This search determines the biaxial strain in the (001) plane that brings the density of Mg2Cd2TeSe3 (Cm) to 4.45 g/cm³, within 0.01 g/cm³. Calculations use PET-OMat-S and are performed in UPET 0.3.1. Runs are available only at the following settings: -1.2, 0, +1.2 and +2.4 %.

First run: setting 0 %, result 4.41 g/cm³. Because stretching a crystal usually lowers its density, and the value obtained so far is too low, the search moves to -1.2 %. This run gives 4.46 g/cm³. This meets the target within the tolerance, which concludes the search. An interpolated estimate for reaching exactly 4.45 g/cm³ is -0.96 %.